An effective electron mass of 0.500 mₑ, to within 0.030 mₑ, is wanted from among 12 crystals that contain yttrium. The effective electron mass is worked out in VASP 6.6.1 with SCAN, one crystal at a time. Crystal structures were relaxed with r2SCAN before these calculations. Each candidate has a known band gap from earlier calculations. They are as follows.

```
candidate          band gap (eV)
LaYAl2O6 (P4/mmm)          3.685
YSc4N5 (R-3m)              0.339
LaYO3 (P3m1)               4.309
LaYIn2O6 (P4/mmm)          2.078
Y2Sc3Al3N8 (Cm)            1.279
Y2Sc2InN5 (C2/m)           1.165
YSc2In2N5 (Amm2)           0.999
LaYMgO4 (Aem2)             4.312
LaYSc2O6 (P4/mmm)          3.018
YScAl4N6 (Cm)              1.807
YSc2AlN4 (C2/m)            0.763
YHf2TaO8 (I-4)             4.297
```

Among crystals that contain yttrium, a larger band gap has mostly gone with a larger effective electron mass in earlier results. The search uses this as a guide, within crystals that contain yttrium.

The first candidate is LaYSc2O6, with an effective electron mass of 0.618 mₑ.

Too high. The next candidate should have a smaller band gap, so LaYIn2O6 (2.078 eV) is tried. It gives 0.679 mₑ.

For LaYIn2O6, the result moved away from the target rather than towards it. Band gap is therefore not the whole story. The search continues. Since the value is too high, Y2Sc3Al3N8 is chosen for its smaller band gap of 1.279 eV. Its result is 0.490 mₑ.

This is the crystal that was looked for, so the search ends here.